We want the pressure at which WSi2 (I4/mmm) has a Drude plasma energy of 3.003 eV. A tolerance of 0.010 eV is allowed. The runs use PBEsol in VASP 6.6.1. The setting is limited to a fixed set. It can take 0, 4, 8, 12 and 16 GPa, and nothing in between.

First run: 8 GPa. Result: 2.898 eV.

Too low. With one point the direction is unclear. A second run at 0 GPa gives 2.781 eV.

The linear estimate from the last two runs is about 15.2 GPa. We take 16 GPa, the closest available setting. The result is 3.010 eV.

That is close enough to 3.003 eV. We stop here.